Target: in-plane stress of NiAuSn8 (C222) equal to −1.4 GPa, tolerance 0.3 GPa. Variable: biaxial strain in the (001) plane. Method: LDA. Program: VASP 6.6.1. Runs are available only at the following settings: -2, -1, +1 and +2 %.

At −2 %, the calculated value is −3.4 GPa. Because more stretching needs more tensile stress, and the value obtained so far is too low, the search moves to +1 %. This run gives 1.3 GPa. Assuming a linear dependence between the last two runs gives −0.7 %. The closest setting available, −1 %, yields −1.6 GPa. The search is terminated: the tolerance is satisfied after three runs.